The question is which of 15 crystals that contain gallium has a formation energy of -2.0015 eV/atom, to within 0.0900 eV/atom. To answer it, we calculate the formation energy candidate by candidate, using PBEsol in CP2K 2026.2. The table below lists the mean nearest-neighbour distance for each candidate, taken from earlier calculations.

| candidate | structure | mean nearest-neighbour distance (Å) |
|---|---|---|
| Ga2In3Sb5 | C2 | 2.73 |
| LaGa2BiO6 | P4/mmm | 2.10 |
| Ga2HgS4 | I-4 | 2.33 |
| Al2GaInSe6 | P-3m1 | 2.54 |
| Al2GaIn3Sb6 | C2 | 2.73 |
| GaBiN2 | P4/mmm | 2.40 |
| GaInCu2O4 | P-3m1 | 1.91 |
| Al2GaInSbAs3 | Amm2 | 2.52 |
| Sc2GaN3 | C2/m | 2.18 |
| ScAl2GaS6 | R3 | 2.40 |
| HfAlGaMoO8 | Cm | 1.86 |
| GaN | WC type | 2.17 |
| Al2Ga3InAs6 | Cm | 2.48 |
| Ga2InSb2As | I-4m2 | 2.63 |
| LiGaO2 | P4_12_12 | 1.87 |

Here is a helpful pattern from earlier results: among crystals that contain gallium, the mean nearest-neighbour distance and the formation energy mostly rise together. So we let the mean nearest-neighbour distance guide our choice.

1. The first candidate is HfAlGaMoO8, which gives -2.5330 eV/atom.
2. Since the result is too low, the next candidate should have a larger mean nearest-neighbour distance. We take GaInCu2O4 (1.91 Å) and get -1.1742 eV/atom.
3. Since the result is too high, the next candidate should have a smaller mean nearest-neighbour distance. We take LiGaO2 (1.87 Å) and get -2.0331 eV/atom.

This crystal matches the target of -2.0015 eV/atom, so we are done after three runs.